The goal here is to find the biaxial strain in the (0001) plane at which WMoN2 (P-3m1) has a volume per atom of 10.259 Å³, within 0.030 Å³. We answer this with PET-OMat-S, using UPET 0.3.1. You may choose only among -2, -1, 0, +1 and +2 %, since no other settings can be run.

At 0 %, the first run gives a value of 10.125 Å³. To correct a value that is too low, we use the fact that stretching a crystal usually gives it more volume. This leads to +2 %, and the run gives 10.412 Å³. From the last two runs, a linear estimate gives about +0.9 %. The run at +1 %, the nearest setting available, yields 10.269 Å³. With this result close enough to 10.259 Å³, the search ends after three runs.